Using PBEsol in the unnamed code, we look for the biaxial strain in the (010) plane at which SnSiO4 (P2) reaches a volume per atom of 14.184 Å³, allowing 0.020 Å³ either way. Only a fixed set of settings is available for runs, namely 0, +0.8, +1.6 and +2.4 %.

Starting at 0 %, we get 13.985 Å³. Running +1.6 % next gives 14.197 Å³. The choice of side comes from the fact that stretching a crystal usually gives it more volume, and the value before it was too low.

This is close enough to the target of 14.184 Å³, which ends the search after two runs. Interpolating between the runs, we would expect exactly 14.184 Å³ at about +1.502 %.